For SiGe2SnO8 (P-1), which biaxial strain in the (001) plane brings the band gap to 3.87 eV? We accept a result within 0.01 eV. Calculations are done with G0W0@PBE, using VASP. Before these calculations, the structures had been relaxed with r2SCAN. The setting is limited to a fixed set. It can take -0.5, 0, +0.5 and +1 %, and nothing in between.

At 0 %, the first run gives 3.95 eV.

Too high. With one point the direction is unclear. A second run at +1 % gives 3.77 eV.

A straight line through the last two runs reaches the target at about +0.44 %. The nearest available setting is +0.5 %. It gives 3.86 eV.

The tolerance is met, and no further run is needed.